Finding the biaxial strain in the (11-20) plane that gives YSc2In2N5 (R-3m) a target density

The target here is a density of 6.37 g/cm³ for YSc2In2N5 (R-3m), accepted within 0.01 g/cm³. Runs at different values of the biaxial strain in the (11-20) plane are calculated with PBEsol in Quantum ESPRESSO until one meets it. Only the settings -1, -0.5, 0, +0.5 and +1 % can be computed.

A first run is made at +0.5 %. It gives 6.41 g/cm³. The current result is too high. Since stretching a crystal usually lowers its density, the next setting is chosen on the side that corrects this, which is +1 %. It gives 6.37 g/cm³. The search is complete after two runs, because this value is within the tolerance.